Finding the biaxial strain in the (100) plane that gives BaTeCNCl (P2_1/m) the wanted density

For BaTeCNCl (P2_1/m), I'm looking for the biaxial strain in the (100) plane that gives a density of 3.76 g/cm³ ± 0.01 g/cm³, using PET-OMat-S in UPET. Calculations were possible at -2.4, -1.2, 0, +1.2 and +2.4 %, and at no other settings.

Starting point 0 %, result 3.84 g/cm³. The value so far is too high. Since stretching a crystal usually lowers its density, the next run goes to +1.2 %, which gives 3.79 g/cm³. The last two runs, joined by a straight line, hit the target at roughly +1.9 %. +2.4 % is the nearest setting I can use, and it gives 3.74 g/cm³. No setting hits the target. +1.2 % and +2.4 % are neighbours and their results bracket 3.76 g/cm³, yet both fall outside the tolerance. Best of the two is +2.4 % at 3.74 g/cm³. Interpolating linearly, the target would be reached near +1.9 %.